At which biaxial strain in the (11-20) plane does the volume per atom of MgSnN2 (R3m) come to 14.721 Å³, within 0.030 Å³? I answered this with calculations using PET-MAD-S 1.6 in UPET. Only 0, +1, +2 and +3 % can be used as settings.

The first run, at 0 %, gives 14.111 Å³. The value so far is too low. Since stretching a crystal usually gives it more volume, I moved to +1 %, which gave 14.304 Å³. A straight line through the last two runs reaches the target at about +3.2 %. The nearest available setting is +3 %, which gives 14.730 Å³. This falls within the tolerance, which ends the search after three runs.